Selecting among crystals of four elements by minimum direct gap

There are 12 crystals of four elements to choose from. The aim is a minimum direct gap of 0.6 eV, within 0.1 eV. Candidates are calculated one after the other with rVV10 in the unnamed code.

We already have the volume per atom of each candidate from earlier calculations. The values are as follows.

```
candidate,structure,volume per atom (Å³)
In2Bi2Te3S3,Pm,29.91
ZnPbTeSe,R3m,33.13
BiSbAs2O8,Pm,15.08
HfSi2GeO8,Pmm2,10.77
AlGaS2Br2,Pmm2,23.15
GeBiSb3S7,P3m1,24.81
Ca2NbBiO6,Pmm2,16.83
Al2GaB3N6,P-6m2,12.81
LaTaPb2O6,Pmm2,17.71
MgZn2Sn3O6,P3m1,16.03
InGe2SbTe5,P3m1,31.53
TeH4CN2,Pnma,13.70
```

For crystals of four elements, earlier results link volume per atom and minimum direct gap. When the volume per atom is larger, the minimum direct gap is mostly smaller. This guides the search.

1. The first candidate is MgZn2Sn3O6. Its minimum direct gap comes out at 0.9 eV.
2. Since the result is too high, the next candidate has a larger volume per atom. It is LaTaPb2O6, whose volume per atom is 17.71 Å³. The calculation gives 1.9 eV.
3. The result for LaTaPb2O6 is further from the target than before. This runs against the rule of thumb. Other factors besides the volume per atom play a part. The search continues. Since the result is too high, the next candidate has a larger volume per atom. It is In2Bi2Te3S3, whose volume per atom is 29.91 Å³. The calculation gives 0.5 eV.

The value meets the target of 0.6 eV. The search ends with this crystal.